## Tuning the minimum optical phonon frequency of Ge (P6_3/mmc) through the biaxial strain in the (0001) plane

Which biaxial strain in the (0001) plane gives Ge (P6_3/mmc) a minimum optical phonon frequency of 40.23 cm⁻¹? A result within 0.60 cm⁻¹ counts as a hit. Runs are made with GFN1-xTB in tblite. Settings in between cannot be run. The allowed settings are -4.5, -3, -1.5 and 0 %.

We begin with 0 %. This gives 41.63 cm⁻¹. The first run used the setting at one end of the range, and its result was too high. Only settings on one side of it are left. The next run uses -3 %. It gives 36.95 cm⁻¹. By a straight line through the last two points, the target lies at about -0.9 %. We run at -1.5 %, the nearest setting. This gives 40.10 cm⁻¹. This result matches 40.23 cm⁻¹ within the tolerance. So the search is complete.